# Finding the biaxial strain in the (0001) plane that gives Al3AsP2 (P3m1) the wanted density

For Al3AsP2 (P3m1), we want the biaxial strain in the (0001) plane at which its density equals 2.989 g/cm³ within 0.008 g/cm³. Runs with PBEsol in VASP settle this. Calculations were possible only at -3.6, -2.4, -1.2 and 0 %.

We start at -2.4 %, which gives 2.937 g/cm³. The value so far is too low. Since stretching a crystal usually lowers its density, the next setting should lie on the side that corrects this, so we try -3.6 %, which gives 2.989 g/cm³. That is close enough to the target of 2.989 g/cm³, and the search stops after two runs.